## Biaxial strain in the (0001) plane required for a target mean nearest-neighbour distance in YAlN2 (P3m1)

The biaxial strain in the (0001) plane at which the mean nearest-neighbour distance of YAlN2 (P3m1) reaches 1.967 Å, within 0.001 Å, is sought by calculations with PBEsol in Quantum ESPRESSO 7.5. The available settings are limited to -3, -1.5, 0, +1.5 and +3 %.

At 0 %, a value of 1.978 Å is obtained in the first run.

Because stretching a crystal usually moves its atoms apart, and the value so far is too high, the search was moved to -3 %. A value of 1.967 Å was found. The result is close enough to 1.967 Å, so the search is ended. In total, two runs were made.